**Search for the strain along [100] under uniaxial stress that gives Cs2Sn2Br3Cl3 (P4mm) a target mean nearest-neighbour distance**

At which strain along [100] under uniaxial stress does Cs2Sn2Br3Cl3 (P4mm) have a mean nearest-neighbour distance of 3.0761 Å? A deviation of up to 0.0003 Å is accepted. The search uses PBE calculations run in VASP. Calculations can be performed at -0.8, 0, +0.8 and +1.6 % and at no other setting.

Run 1: 0 %. Result: 3.0753 Å.

The last result was too low. It follows from physics that stretching a crystal usually moves its atoms apart. The search accordingly proceeds to +0.8 %. The run gives 3.0761 Å. This value is within the tolerance around the target of 3.0761 Å. The search is complete after two runs.